Using SevenNet-l3i5 in SevenNet, we search for the biaxial strain in the (100) plane that gives K4CuAgP2 (C2/m) a volume per atom of 28.050 Å³, within 0.030 Å³. At settings other than 0, +0.5, +1 and +1.5 %, no runs could be done.

The search begins at 0 %, and the result there is 27.884 Å³. Up to this point the value was too low. It is known that stretching a crystal usually gives it more volume, so the search moved to +0.5 % and obtained 28.054 Å³. The difference from the target is within the tolerance, and the search was complete after two runs. Exactly 28.050 Å³ would lie at about +0.488 %, based on interpolation between the runs.